Let's find the biaxial strain in the (001) plane at which the in-plane stress of SiGe4Sn (Imm2) hits 1.5 GPa, within 0.2 GPa. We use CP2K 2026.2 with PBE for each run. The settings we can run are -2, -1, +1 and +2 %, and those are the only ones available to us.

Starting at -1 %, we get -1.1 GPa.

The result is too low. It helps to recall that more stretching needs more tensile stress. Following that, we try +1 %, which gives 1.0 GPa.

That step went the right way but not far enough, so we go on to +2 %. It gives 1.9 GPa.

The settings +1 % and +2 % are next to each other, and the target of 1.5 GPa falls between their results. Neither is close enough. The better of the two is +2 %, giving 1.9 GPa. If we join the two results with a straight line, it reaches the target at about +1.6 %.